For TiWSi2 (Pmn2_1), the biaxial strain in the (010) plane is sought at which the density of states near the Fermi level equals 0.62 states/eV per atom within a tolerance of 0.01 states/eV per atom. The calculations use r2SCAN in GPAW. At settings other than -3.6, -2.4, -1.2 and 0 %, no runs could be done.

At 0 %, the first calculation yields 0.41 states/eV per atom. The value from the first run is too low, and that run used the extreme setting. Accordingly, the search continues on the one remaining side with -1.2 %, which gives 0.46 states/eV per atom. The change was in the right direction but insufficient, so the setting is moved further to -2.4 %. This gives 0.54 states/eV per atom. A straight line fitted through the two latest points meets the target near -3.6 %. The closest setting available, -3.6 %, yields 0.62 states/eV per atom. The deviation from the target is now within the tolerance, and the search is concluded.